The question here is at which biaxial strain in its plane the ionisation energy of BiSb3Te6 (single layer) reaches 5.034 eV, within 0.006 eV. I answered it with LAK calculations in VASP. All structures had first been relaxed using PBEsol. I could run the calculations only at the following settings: 0, +0.5, +1 and +1.5 %.

A first run at 0 % resulted in 4.948 eV.

Since the first result, taken at the outermost setting, was too low, only one direction was left to explore. The next run used +1 % and returned 5.035 eV. This is within the tolerance, so the search ended there after two runs.